# Pressure as a means of setting the mean nearest-neighbour distance of Si3Ge5 (P3m1)

For Si3Ge5 (P3m1), the question is which pressure brings the mean nearest-neighbour distance to 2.3706 Å, within 0.0030 Å. This is answered by calculations with PBEsol in SIESTA 5.4.2. Runs are limited to 0, 2, 4 and 6 GPa, and no intermediate settings are available.

The initial calculation at 0 GPa yields 2.4151 Å. So far the value is too high. It is known that pressure usually brings the atoms closer together. The search therefore moves to 2 GPa, which gives 2.3960 Å. The last two results define a straight line that meets the target at about 4.7 GPa. At 4 GPa, the nearest setting available, the value is 2.3791 Å. The change was in the right direction but too small, so we move further to 6 GPa and obtain 2.3632 Å. None of the available settings gives a result within the tolerance of the target value. The target, 2.3706 Å, lies between the results for 4 GPa and 6 GPa, which are adjacent settings. The closest result is 2.3632 Å, for 6 GPa, and a straight line between the two results meets the target at about 5.1 GPa.

The runs described above are listed in the table below in the order in which they were carried out.

| pressure (GPa) | mean nearest-neighbour distance (Å) |
|---|---|
| 0 | 2.4151 |
| 2 | 2.3960 |
| 4 | 2.3791 |
| 6 | 2.3632 |